The question is which of 13 crystals with the wurtzite structure has a lattice parameter a of 3.10 Å, within 0.06 Å. The lattice parameter a is calculated with SevenNet-l3i5 in SevenNet 0.13.0, one candidate at a time. The following table gives each candidate with its mean atomic mass, known beforehand.

| candidate | mean atomic mass (u) |
|---|---|
| SiC | 20 |
| SnC | 65 |
| InSb | 118 |
| InN | 64 |
| CuCl | 49 |
| SiSn | 73 |
| HgTe | 164 |
| CdTe | 120 |
| BN | 12 |
| InP | 73 |
| InAs | 95 |
| GaSb | 96 |
| AlAs | 51 |

Earlier results for crystals with the wurtzite structure show a trend. Those with a higher mean atomic mass mostly have a larger lattice parameter a. This guides the choice of candidates.

First, InAs is tried. Its lattice parameter a is 4.38 Å. The value lies above the target. So the next candidate should have a lower mean atomic mass. BN is chosen, at 12 u. Its result is 2.55 Å. A linear estimate from the last two results gives a mean atomic mass of about 37 u. The closest remaining candidate is CuCl, with 49 u. Its result is 3.81 Å. The last two results define a straight line. It reaches the target near a mean atomic mass of 28 u. SiC is the nearest candidate left, at 20 u. It gives 3.09 Å. This crystal is the one sought. The search ends after four runs.